Goal: find the share of Al replaced by Sc at which the lattice parameter c of AlN (P4_2/mnm) equals 3.27 Å to within 0.02 Å. Method: PBEsol calculations in the unnamed code. Runs can be done at 0, 25, 50, 75 and 100 %, and at no other setting.

Starting at 25 %, the calculation gives 3.19 Å. Too low. A single run does not say which way to change the setting, so the next run is at 0 %. It gives 3.11 Å. A linear estimate from the last two runs puts the target near 50 %. We use the closest available setting, 50 %. It gives 3.28 Å. The result meets the target of 3.27 Å within the tolerance. The search stops here.